Finding the share of O replaced by N at which NbVO5 (Cc) reaches a target lattice parameter c

Target: a lattice parameter c of 5.579 Å ± 0.002 Å for NbVO5 (Cc). Runs with PET-OMat-S in UPET vary the share of O replaced by N until the target is met. Runs are possible only at 0, 3.33, 5 and 10 %.

Starting at 0 %, the calculation returns 5.594 Å. The opening run takes an extreme setting. Its value comes out too high, so only the settings on one side stay in play. Next is 3.33 %, which gives 5.586 Å. A straight line through the last two runs reaches the target near 6.2 %. The nearest available setting is 5 %, which gives 5.580 Å. That is within the tolerance. The search ends after three runs.